## Finding the biaxial strain in the (001) plane that gives ZrHfO4 (Pc) a target density

At which biaxial strain in the (001) plane does ZrHfO4 (Pc) attain a density of 8.57 g/cm³, within 0.03 g/cm³? PET-MAD-S 1.6 calculations in UPET 0.3.1 address this. Runs are available at -4.5, -3, -1.5 and 0 % and at no intermediate values.

We start at 0 % and obtain 8.21 g/cm³. At this stage the result is too low. It is known that stretching a crystal usually lowers its density. The search therefore moves to -3 %, which yields 8.55 g/cm³. This lies within the tolerance of the target, so the search ends after two runs.